The task is to find, among 13 crystals that contain nitrogen, a crystal whose minimum direct gap is 5.68 eV within 0.20 eV. We use B3LYP in VASP and calculate one candidate after the other. The atomic positions and cell shapes were relaxed with PBEsol first. For every candidate, the mean atomic mass is known in advance. Here are the values:

```
candidate   structure  mean atomic mass (u)
MgGeN2           P3m1                 31.24
ScAl3N4            Cm                 22.74
Si2GeN4            Pm                 26.40
YScInN3          P3m1                 48.45
Mg2CdN2         P-3m1                 37.81
ZnSiN2           P3m1                 30.37
YInN2            R-3m                 57.94
YSc2InN4         P2/m                 43.71
Au4NF           P-43m                136.81
Y2ScAlGaN5         Cm                 38.95
InBN2           P-4m2                 38.41
CuCNO             R3m                 26.39
ScAlN2           P3m1                 24.99
```

We pick candidates with one trend in mind. In earlier results for crystals that contain nitrogen, a higher mean atomic mass mostly came with a smaller minimum direct gap.

Our first run is for ScAlN2, which gives 3.33 eV.

We need a higher result, which points to a lower mean atomic mass. ScAl3N4, with 22.74 u, gives 5.66 eV.

That meets the target of 5.68 eV within the tolerance, so this is the crystal we wanted.